### Mean nearest-neighbour distance of MgHgO2 (R-3m) as a function of strain along [0001] under uniaxial stress

This section determines, by SevenNet-0 calculations in SevenNet 0.13.0, the strain along [0001] under uniaxial stress for which the mean nearest-neighbour distance of MgHgO2 (R-3m) is 2.061 Å, within 0.002 Å. No settings other than -1.2, 0, +1.2 and +2.4 % are accessible to calculation.

Starting at -1.2 %, the calculation gives 2.037 Å. At this stage the result was too low. It is known that stretching a crystal usually moves its atoms apart. Accordingly, the search moved to 0 %, where the calculated value was 2.046 Å. The straight line through the two most recent points crosses the target at about +2.0 %. A run at +2.4 %, the nearest available setting, gives 2.067 Å. Drawing a straight line through the two latest results gives about +1.7 % for the target. The run is made at +1.2 %, the nearest available setting, and yields 2.056 Å. No setting was found. The results for +1.2 % and +2.4 % enclose the target of 2.061 Å without either lying within the tolerance. A straight line between them meets the target at about +1.7 %. Of the two, +1.2 % gives the nearer value, 2.056 Å.